We require the biaxial strain in the (0001) plane that brings the volume per atom of Cr2WMoN4 (P3m1) to 9.39 Å³ (tolerance 0.02 Å³). Runs were made with GPAW 26.7.0 at the PBE level. Runs are limited to 0, +0.8, +1.6 and +2.4 %, and no intermediate settings are available.

Starting at 0 %, the value obtained is 9.16 Å³.

Because stretching a crystal usually gives it more volume, a value that is too low points towards +1.6 %. That setting is run next and yields 9.38 Å³. The result is within tolerance of the target of 9.39 Å³, and the search closes here.